Selecting one of the crystals of space group P4/mmm by its net spin moment per atom

The search covers 16 crystals of space group P4/mmm. Target: a net spin moment per atom of 0.853 μB, within 0.050 μB. Each run is one WC calculation in SIESTA 5.4.2 for one candidate. Before these calculations, the structures had been relaxed with PBE. We already know the density of states near the Fermi level of every candidate from earlier calculations. Here they are.

\begin{tabular}{lr}
\hline
candidate & DOS within 0.2 eV of the Fermi level (states/eV per atom) \\
\hline
LaFeSO2 & 0.53 \\
ScTaCo2 & 1.02 \\
FeNi6Pt & 1.25 \\
MnNi6Pt & 1.44 \\
Fe2Ni5Pt3 & 1.12 \\
MnFePt6 & 0.81 \\
Mn6GaPbC2 & 0.86 \\
KLaV2O6 & 0.31 \\
MnCoNi6 & 1.14 \\
Mn6AlGaC2 & 0.80 \\
Fe2Co3Ni5 & 1.36 \\
Mn3Fe2Ni5 & 0.95 \\
TaCo2Cu & 0.65 \\
LaVSO2 & 0.54 \\
Mn6GaCdC2 & 0.88 \\
Mn6GaInC2 & 0.84 \\
\hline
\end{tabular}

Among crystals of space group P4/mmm, earlier results link density of states near the Fermi level and net spin moment per atom: those with a higher density of states near the Fermi level mostly have a larger net spin moment per atom. This helps us pick.

1. First candidate: LaVSO2. Result: 0.304 μB.
2. This is too low. So the next crystal should have a higher density of states near the Fermi level. We take Mn6GaCdC2, with density of states near the Fermi level 0.88 states/eV per atom. It gives 1.238 μB.
3. A straight line through the last two results puts the target at a density of states near the Fermi level of about 0.74 states/eV per atom. Of the remaining candidates, Mn6AlGaC2 comes nearest (0.80 states/eV per atom). It gives 0.851 μB.

This is the crystal we wanted. It took three runs.